This page tracks a search: what biaxial strain in the (001) plane brings the maximum zone-centre phonon frequency without LO shift of CsCdCl3 (cubic perovskite) to 244 cm⁻¹, to within 2 cm⁻¹? The calculations use r2SCAN in GPAW 26.7.0. We can run the calculations only at 0, +1.5, +3 and +4.5 %.

We start at 0 % and get 233 cm⁻¹. We begin at the edge of the range and get a value that is too low. This leaves one direction open, so we continue with +3 % and obtain 257 cm⁻¹. The linear estimate from the last two runs points to about +1.4 %, so we run the nearest setting, +1.5 %, and get 245 cm⁻¹. With this result inside the tolerance, the search is complete.